The question is at which pressure the volume per atom of KMg4As2P (P4/mmm) reaches 23.45 Å³, within 0.10 Å³. Calculations with PBEsol in Quantum ESPRESSO answer it. Runs are available only at 0, 1, 2, 3 and 4 GPa.

Starting at 0 GPa, the calculation gives 24.17 Å³. So far the result is too high. Because pressure lowers the volume per atom, the search moved to 2 GPa. That run gave 22.73 Å³.

A straight line through the last two results meets the target near 1.0 GPa. The run at 1 GPa gives 23.38 Å³. No further runs are needed. The tolerance is met.

The following table gives every run from the text above. The rows follow the order of the runs.

| pressure (GPa) | volume per atom (Å³) |
|---|---|
| 0 | 24.17 |
| 2 | 22.73 |
| 1 | 23.38 |